This search covers 10 gold-doped crystals. The target is a change in volume per atom of -2.1 %, within 0.1 %. We run HSE06 in the unnamed code for one candidate at a time.

For each candidate, the distance to the site's neighbours is known from earlier work. Here are the values.

| candidate | crystal structure | defect | mean distance to neighbours (Å) |
|---|---|---|---|
| Hf3N4 | I-43d | Au-doped, cell of 28 atoms | 2.4149 |
| Cs3K2AgSb2 | R-3m | Au-doped, cell of 32 atoms | 2.6810 |
| PtSn2 | fluorite | Au-doped, cell of 24 atoms | 2.8685 |
| Si3N4 | P6_3/m | Au-doped, cell of 42 atoms | 2.0304 |
| WSi2 | I4/mmm | Au-doped, cell of 27 atoms | 2.6633 |
| TiO2 | I4_1/amd | Au-doped, cell of 30 atoms | 2.0355 |
| ZnCdSi2As4 | I-4 | Au-doped, cell of 64 atoms | 2.5395 |
| Sb | R-3m | Au-doped, cell of 32 atoms | 2.9907 |
| Mg2CdSeS2 | Cmc2_1 | Au-doped, cell of 36 atoms | 2.5692 |
| GeSn4Te5 | I4 | Au-doped, cell of 40 atoms | 2.9774 |

Earlier results for gold-doped crystals show a pattern. Those with a larger distance to the site's neighbours mostly have a smaller change in volume per atom. This guides our choice. The search begins with Au-doped WSi2, which gives 2.0 %. This is too high. So we pick a crystal with a larger distance to the site's neighbours: Au-doped Sb, with 2.9907 Å. It gives -2.1 %. This value is close enough to -2.1 %. We have found our crystal.